# Target minimum direct gap in crystals that contain chlorine

Among 9 crystals that contain chlorine, the target is a minimum direct gap of 3.69 eV to within 0.20 eV. Calculations use revPBE in FLEUR MaX-R8.1 and treat one candidate at a time. Before the property calculations, each structure was relaxed with PBEsol.

The following table gives the known mean atomic mass of every candidate.

```
candidate   structure  mean atomic mass (u)
LiAg2BrCl2       P3m1                    62
NaLiCl2        P4/mmm                    25
Cs2NaSbCl6      Fm-3m                    62
AlCuCl4          Cmmm                    39
MgCl2          rutile                    32
SrClF          P4/nmm                    47
Cs2LiYCl6       Fm-3m                    57
CsGeI2Cl       P4/mmm                    99
Cs2NaInCl6      Fm-3m                    62
```

Earlier results for crystals that contain chlorine show that those with a higher mean atomic mass mostly have a smaller minimum direct gap. This guides the choice of candidates.

The search begins with AlCuCl4, which gives 1.41 eV. Since the value is below the target, the next candidate has a lower mean atomic mass: NaLiCl2 at 25 u, giving 5.88 eV. From a straight line through the last two points, the target lies at a mean atomic mass of about 32 u, so MgCl2, the nearest remaining candidate at 32 u, is next and gives 4.92 eV. After three runs, the search ends without a match. The results and the guiding rule place the required mean atomic mass between 32 u and 39 u, but no untried candidate falls in that interval. The nearest value came from MgCl2, with 4.92 eV.